Tuning the mean nearest-neighbour distance of Zn3CdHgS5 (R3m) through the biaxial strain in the (0001) plane

The aim is to find the biaxial strain in the (0001) plane that brings the mean nearest-neighbour distance of Zn3CdHgS5 (R3m) to 2.377 Å within 0.001 Å. We calculate this with WC in SIESTA. We compute this quantity only at -1.6, -0.8, 0, +0.8 and +1.6 %.

Starting at 0 %, we obtain a value of 2.387 Å. The value so far is too high. Since stretching a crystal usually moves its atoms apart, the next run uses -0.8 %, which gives 2.382 Å.

A linear estimate from the last two runs puts the target near -1.60 %, so we run at -1.6 %, the closest available setting, and obtain 2.377 Å. This run satisfies the tolerance and completes the search.